**Finding the biaxial strain in the (100) plane that gives TiAl (P4/mmm) a target maximum zone-centre phonon frequency without LO shift**

We look for the biaxial strain in the (100) plane at which TiAl (P4/mmm) has a maximum zone-centre phonon frequency without LO shift of 397 cm⁻¹, within 2 cm⁻¹, and run MEAM calculations in LAMMPS 22 Jul 2025 to find it. The data set contains runs at -2.4, -1.2, 0, +1.2 and +2.4 % only.

At +1.2 %, the first calculation yields 375 cm⁻¹.

The value lies below the target. A single run cannot tell the direction, so we try -1.2 % next and obtain 397 cm⁻¹.

The target, 397 cm⁻¹, is reached within the tolerance, and the search stops.